**Adjusting biaxial strain in the (001) plane to reach a chosen volume per atom in Sn4Se3S5 (Cm)**

For Sn4Se3S5 (Cm), I searched for the biaxial strain in the (001) plane that brings the volume per atom to 23.812 Å³ ± 0.030 Å³. All runs used PBEsol in VASP 6.6.1. In this setup, runs are possible only at -1.5, -1, -0.5 and 0 %.

At 0 %, the first result was 24.372 Å³. So far the result is too high. It is known that stretching a crystal usually gives it more volume. On that basis I continued with -0.5 %, which gave 24.182 Å³. The linear estimate from the two latest runs is -1.47 %. Taking the nearest setting, -1.5 %, I obtained 23.802 Å³. The result lies within the tolerance of the target, so no further runs are needed.

I summarize the runs in the table that follows, keeping the order in which they were run.

```
strain (%)  volume per atom (Å³)
0                         24.372
-0.5                      24.182
-1.5                      23.802
```